## A target net spin moment per atom among crystals of space group P4/mmm that contain oxygen

Among 11 crystals of space group P4/mmm that contain oxygen, a crystal with a net spin moment per atom of 0.304 μB within 0.020 μB is sought. The net spin moment per atom is calculated for one candidate at a time, with PW91 in SIESTA. The crystal structures had been relaxed beforehand with PBEsol. The density of states near the Fermi level of each candidate is known from earlier calculations and is listed below.

| candidate | DOS within 0.2 eV of the Fermi level (states/eV per atom) |
|---|---|
| Ba2TaRuO6 | 0.280 |
| RuSnPb2O6 | 0.335 |
| BaZrFe2O6 | 0.512 |
| Ba2FeMoO6 | 0.263 |
| BaTiFe2O6 | 0.691 |
| BaHfFe2O6 | 0.472 |
| Ba2CoMoO6 | 0.366 |
| BaFe2SnO6 | 0.393 |
| Ba2NbFeO6 | 0.236 |
| BaTi3O6 | 0.340 |
| Ba2MnMoO6 | 0.257 |

Earlier results for crystals of space group P4/mmm that contain oxygen show that those with a higher density of states near the Fermi level mostly have a larger net spin moment per atom. For crystals of space group P4/mmm that contain oxygen, this is used to guide the choice. Calculation of the first candidate, RuSnPb2O6, yields 0.130 μB. With the result too low, BaHfFe2O6 is calculated next, as its density of states near the Fermi level of 0.472 states/eV per atom is higher. The value obtained is 0.505 μB. By linear estimate, the target corresponds to a density of states near the Fermi level of about 0.399 states/eV per atom. The next candidate is therefore BaFe2SnO6, whose density of states near the Fermi level is 0.393 states/eV per atom. It gives 0.663 μB. The result for BaFe2SnO6 moved away from the target, against the rule of thumb, so the density of states near the Fermi level is not all that counts. The search is continued. A lower density of states near the Fermi level is sought because the last value is too high. The candidate BaTi3O6 (0.340 states/eV per atom) is taken and gives 0.171 μB. The last two results, joined by a straight line, point to a density of states near the Fermi level of about 0.354 states/eV per atom. The candidate Ba2CoMoO6, with 0.366 states/eV per atom, lies closest and gives 0.289 μB. This is the crystal that was looked for. The search is concluded after five runs.